**Target density for BaCaMg2Zn2 (Amm2): a scan over share of Mg replaced by Li**

The aim is to find the share of Mg replaced by Li at which the density of BaCaMg2Zn2 (Amm2) reaches 3.583 g/cm³, within 0.010 g/cm³. Calculations with PBE in VASP answer this. Calculations could be carried out at 0, 25, 50, 75 and 100 % and at no other settings.

Run one is at 25 %, with a result of 3.656 g/cm³. This is too high. One run does not show which direction to go, so a second run is made at 75 %. It gives 3.562 g/cm³. Since the target falls between the values at 25 % and 75 %, we run at 50 %. This gives 3.610 g/cm³. No setting meets the target of 3.583 g/cm³. The neighbouring settings 50 % and 75 % give results on either side of it, but neither lies within the tolerance. The closer of the two is 75 %, with 3.562 g/cm³. A straight line between the two results reaches the target at about 64 %.